## Tuning the mean nearest-neighbour distance of Zr2Ti3N5 (C2/m) by pressure

The aim was to find the pressure at which Zr2Ti3N5 (C2/m) attained a mean nearest-neighbour distance of 2.106 Å within 0.001 Å. Calculations were performed with PBEsol in Quantum ESPRESSO. Only the settings 0, 1.5, 3 and 4.5 GPa were available for the calculations.

The starting point was 0 GPa, with a result of 2.114 Å.

The next step followed from the fact that pressure usually brings the atoms closer together. Given that the value so far was too high, 1.5 GPa was evaluated and produced 2.111 Å.

A linear estimate from the last two runs placed the target near 4.0 GPa. The run at 4.5 GPa, the closest available setting, yielded 2.106 Å.

This met the target of 2.106 Å within the tolerance, completing the search after three runs.

The runs were performed in the sequence given in the following table.

| pressure (GPa) | mean nearest-neighbour distance (Å) |
|---|---|
| 0 | 2.114 |
| 1.5 | 2.111 |
| 4.5 | 2.106 |